### WMoO6 (P4mm): adjusting biaxial strain in the (001) plane to reach a chosen volume per atom

We look for the biaxial strain in the (001) plane that gives WMoO6 (P4mm) a volume per atom of 14.46 Å³, to within 0.02 Å³, using SevenNet-0 in SevenNet 0.13.0. The only settings we can calculate are -2.4, -1.6, -0.8 and 0 %.

We begin with −2.4 %, which yields 14.27 Å³.

The current value is too low. Because stretching a crystal usually gives it more volume, the search continues with −0.8 % and gets 14.41 Å³.

We fit a straight line to the last two runs, which hits the target near −0.23 %. The run at 0 %, closest to that, gives 14.53 Å³.

Neither −0.8 % nor 0 % gives a result within the tolerance of the target value, although 14.46 Å³ lies between them and the two settings are neighbours. −0.8 % is closer, at 14.41 Å³. Drawing a straight line between the two results, the target falls at about −0.47 %.